To identify which of 10 crystals with the rock-salt structure that contain arsenic has a lattice parameter a of 5.312 Å within 0.020 Å, we calculate the candidates one at a time with PET-OMat-S in UPET 0.3.1.

We list the known mean atomic mass of all candidates below.

```
candidate,mean atomic mass (u)
YAs,81.91
GaAs,72.32
DyAs,118.71
ScAs,59.94
LaAs,106.92
HoAs,119.93
SnAs,96.82
TmAs,121.93
ZrAs,83.07
AlAs,50.95
```

For crystals with the rock-salt structure that contain arsenic, earlier results link a higher mean atomic mass to a larger lattice parameter a in most cases, which directs the search.

1. The first candidate, HoAs, gives 5.796 Å.
2. Since the result is too high, the next candidate has a lower mean atomic mass. For GaAs (72.32 u), we obtain 5.388 Å.
3. The last two results place the target at a mean atomic mass of about 63.45 u on a straight line. Nearest among the remaining crystals is ScAs (59.94 u), which gave 5.491 Å.
4. With ScAs, the result moves the wrong way, against the rule of thumb. This means mean atomic mass does not account for everything, and we go on with the search. Being above the target, this points to a crystal with a lower mean atomic mass, and AlAs, at 50.95 u, yields 5.309 Å.

The result identifies this crystal as the one sought.